Problem: find one of 10 crystals that contain germanium with a refractive index of 2.42, allowing 0.01. Calculations use r2SCAN in the unnamed code, one candidate at a time.

The table lists the band gap of every candidate, taken from earlier calculations.

| candidate | structure | band gap (eV) |
|---|---|---|
| GeSnS4 | I-4 | 2.592 |
| Ti2SiGeO8 | Immm | 1.622 |
| Si2GeN4 | P1 | 4.334 |
| ZnGeN2 | P2_1/c | 2.062 |
| Zn4SiGe3N8 | P1 | 2.425 |
| Cs2GeF6 | Fm-3m | 7.370 |
| GeSnSeS3 | P1 | 2.335 |
| Ge2SnN4 | I-42d | 1.496 |
| Ca2SiGeN4 | I-4 | 4.314 |
| MgZnSiGeP4 | I-4 | 1.583 |

The choice is guided by a trend seen in earlier results for crystals that contain germanium: a larger band gap mostly comes with a lower refractive index.

We begin with Ti2SiGeO8 and obtain 2.29. The result is below target, so a smaller band gap is called for. Ge2SnN4 has 1.496 eV and comes out at 2.42. The result for Ge2SnN4, 2.42, satisfies the condition. The search ends after two runs.